Using PBE+D3(BJ) in VASP, we work through 10 crystals that contain bismuth, one at a time, in search of a formation energy of −0.968 eV/atom within 0.060 eV/atom. Each candidate comes with a known mean atomic mass, collected in the table below.

| candidate | structure | mean atomic mass (u) |
|---|---|---|
| Bi4Te2Se | R-3m | 167.2 |
| BiSe | P-3m1 | 144.0 |
| ScBiS2O | P4/nmm | 66.8 |
| BiBr3 | P-3 | 112.2 |
| TaBiF8 | Cmmm | 54.2 |
| BiSbBr2O2 | Imma | 87.1 |
| Bi2Te2Se | Cm | 150.4 |
| BiI3 | P-3 | 147.4 |
| BiCl3 | P-3 | 78.8 |
| BiP | R3m | 120.0 |

Earlier results establish a rule that holds for crystals that contain bismuth: the mean atomic mass and the formation energy mostly rise together. This rule steers the search.

The first candidate is BiCl3, and its formation energy comes out as −1.078 eV/atom. The value falls short of the target, so we move to BiSbBr2O2, whose mean atomic mass of 87.1 u is higher. It gives −1.267 eV/atom. Contrary to the rule of thumb, BiSbBr2O2 takes the result further from the target, which shows that the mean atomic mass is not all that counts. To bring the result up, we take a crystal with a higher mean atomic mass, namely BiBr3 at 112.2 u. Its result is −0.960 eV/atom. We reach the target with BiBr3, at −0.960 eV/atom, after three runs.